Bulk modulus among crystals that contain zinc

To find which of 13 crystals that contain zinc came to a bulk modulus of 175 GPa, within 5 GPa, candidates were calculated singly in the unnamed code with r2SCAN.

Earlier calculations had given the formation energy for each candidate, listed in the table below.

| candidate | structure | formation energy (eV/atom) |
|---|---|---|
| TiZnO3 | Pna2_1 | -2.592 |
| ZnGaCuS3 | Cm | -0.799 |
| ZnHg3Se4 | Cm | -0.381 |
| TiZnCu2S4 | I-42m | -0.924 |
| Zn6WO8 | Fm-3m | -1.452 |
| ZnCdO2 | P3m1 | -1.352 |
| ZrZnN2 | P3m1 | -1.125 |
| MgZn3O4 | P3m1 | -1.940 |
| Zn2CdTe3 | P6_3mc | -0.540 |
| K2ZnCdP2 | P-6m2 | -0.499 |
| ZnAlInO4 | Imma | -2.255 |
| ZnSnP2 | I-42d | -0.274 |
| HgZnTe2 | P6_3mc | -0.357 |

For crystals that contain zinc, earlier results indicated that the bulk modulus was mostly lower where the formation energy was higher. This rule guided the search.

For the first candidate, ZnGaCuS3, the result was 82 GPa. Too low. The search moved to a lower formation energy and chose MgZn3O4, at -1.940 eV/atom, which gave 143 GPa. Taking a linear estimate through the two latest results, the target corresponded to a formation energy of about -2.539 eV/atom. TiZnO3 came nearest with -2.592 eV/atom and gave 177 GPa. This crystal matched the target of 175 GPa, and the search was ended after three runs.